Among 15 films that contain fluorine, the one with an ionisation energy of 5.79 eV, within 0.10 eV, was sought. The ionisation energy was calculated for one candidate at a time at the PBEsol level with SIESTA 5.4.2.

Earlier calculations provide the mean nearest-neighbour distance for every candidate. These values are given below.

| candidate | crystal structure | film | mean nearest-neighbour distance (Å) |
|---|---|---|---|
| Si4F(111) | – | 13 Å, H-capped, F at the surface | 2.07 |
| MgF2(100) | rutile | 9.3 Å | 1.97 |
| NaF(001) | rock salt | 13.9 Å | 2.32 |
| CsNaF2(11-20) | R-3m | 5.7 Å | 2.43 |
| ZnCdPF(11-20) | P-6m2 | 6.1 Å | 2.29 |
| BaSrI2F2(11-20) | R-3m | 8.5 Å | 2.83 |
| KF(001) | rock salt | 10.8 Å | 2.62 |
| PbF2(010) | Pnma | 9.6 Å | 2.41 |
| CdF2(110) | fluorite | 3.9 Å | 2.23 |
| CaF2(010) | Pmc2_1 | 16.7 Å | 2.24 |
| BaSrF4(11-20) | R-3m | 4.3 Å | 2.42 |
| Cs2PtBr4F2(110) | – | 8 Å, F at the surface | 2.47 |
| CsSO2F(010) | Pnma | 12.6 Å | 1.87 |
| Na2ClF(110) | P4/mmm | 13.3 Å | 2.48 |
| SrF2(311) | fluorite | 5.3 Å | 2.30 |

Candidates were selected with the help of earlier results for films that contain fluorine, which show that a larger mean nearest-neighbour distance mostly coincides with a lower ionisation energy. A value of 6.40 eV was obtained for the first candidate, CsSO2F(010). The result lay above the target. Accordingly, a candidate with a larger mean nearest-neighbour distance was selected, namely MgF2(100) (1.97 Å), which gave 9.09 eV. With MgF2(100), the result departed from the target despite the rule of thumb, so the mean nearest-neighbour distance is evidently not decisive on its own. The search was then continued. As the value was too high, KF(001) was taken next because of its larger mean nearest-neighbour distance of 2.62 Å. A value of 5.80 eV was obtained. Since this result lies within the tolerance, the search was concluded with this crystal.